## Biaxial strain in the (0001) plane needed for a chosen density in ZnS (P6_3mc)

We looked for the biaxial strain in the (0001) plane at which the density of ZnS (P6_3mc) comes to 4.197 g/cm³, allowing a tolerance of 0.009 g/cm³. Each run used PBE in GPAW 26.7.0. Calculations are available only at the following settings: -3, -2, -1 and 0 %.

Starting from 0 %, the first result is 4.019 g/cm³.

The value so far is too low. Since stretching a crystal usually lowers its density, the next setting to try is -1 %, which gives 4.076 g/cm³.

From the last two runs, a linear estimate places the target at about -3.1 %. At -3 %, the closest available setting, the result is 4.193 g/cm³.

The search is finished: the result lies within the tolerance, reached in three runs.